Locating the biaxial strain in the (0001) plane at which Sb2TeSe2 (R-3m) attains a given strain normal to the plane

A series of r2SCAN+rVV10 calculations in VASP was undertaken to establish the biaxial strain in the (0001) plane at which the strain normal to the plane of Sb2TeSe2 (R-3m) lies within 0.200 % of -2.292 %. The runs are restricted to -2, -1, +1 and +2 %, and no other settings are available.

The initial run was made at -2 % and produced 2.209 %. The value obtained so far is too high. Since a crystal that is stretched in a plane usually gets thinner across it, the next run was made at +1 %, which gives -1.133 %. On a straight-line estimate through the last two results, the target lies at about +2.0 %. The next run was therefore made at +2 %, the nearest possible setting, and gave -2.332 %. This lies within the tolerance of the target, and the search is concluded after three runs.